**How the pressure can be chosen to give Cs2Pb2I3Cl3 (Pmm2) a set mean nearest-neighbour distance**

Our aim is to find the pressure at which Cs2Pb2I3Cl3 (Pmm2) has a mean nearest-neighbour distance of 3.0912 Å, within 0.0030 Å. To this end we carry out a series of PBE calculations in GPAW. The only settings at which we can run the calculation are 0, 0.5, 1 and 1.5 GPa.

The search opens with a run at 0 GPa, which gives 3.1261 Å. We know that pressure usually brings the atoms closer together. With the current value too high, this points us toward 1 GPa, and the run there gives 3.0905 Å. That falls within the tolerance, so no further runs are needed, and the search is complete after two runs. Between the runs, interpolation puts the point of exactly 3.0912 Å near 0.980 GPa.